# A target elastic constant C11 among crystals of space group I-4m2 that contain nitrogen

To find which of 11 crystals of space group I-4m2 that contain nitrogen has an elastic constant C11 of 324 GPa within 20 GPa, we run PET-MAD-S 1.6 calculations in UPET, one candidate at a time. The formation energy of every candidate is already known from earlier calculations. The table below collects these values.

```
candidate  formation energy (eV/atom)
YSc2InN4                       -1.555
GaIn2N3                        -0.256
Au4IN                           0.555
Al2GaAsN2                      -0.683
Hf4CN2                         -1.484
CaMgHN                         -0.738
AlGa2Sb2N                       0.079
ZrHfTi2N4                      -1.932
LiTa2InN4                      -0.785
ZrBN2Cl                        -1.384
Ga2InN3                        -0.443
```

For crystals of space group I-4m2 that contain nitrogen, a higher formation energy has mostly gone along with a lower elastic constant C11 in earlier results. That trend guides which candidate to try.

1. We begin with ZrBN2Cl, whose elastic constant C11 comes out as 172 GPa.
2. The last result is too low, which points to a crystal with a lower formation energy. For ZrHfTi2N4, with -1.932 eV/atom, we get 525 GPa.
3. A linear estimate from the last two results points to a formation energy near -1.620 eV/atom. The nearest remaining candidate is YSc2InN4, at -1.555 eV/atom, which yields 330 GPa.

That settles it: this is the crystal the search set out to find.